This section searches for the biaxial strain in the (001) plane at which IrMo3 (Pm-3n) has a density of 13.3 g/cm³, within 0.1 g/cm³. The runs use MACE-MPA-0 in MACE. Results are available for -1.2, 0, +1.2 and +2.4 %, and nowhere in between.

A first calculation at 0 % yields 13.1 g/cm³. The value so far is too low. Since stretching a crystal usually lowers its density, the next run uses -1.2 %, which gives 13.3 g/cm³. This is within the tolerance, so the search ends here.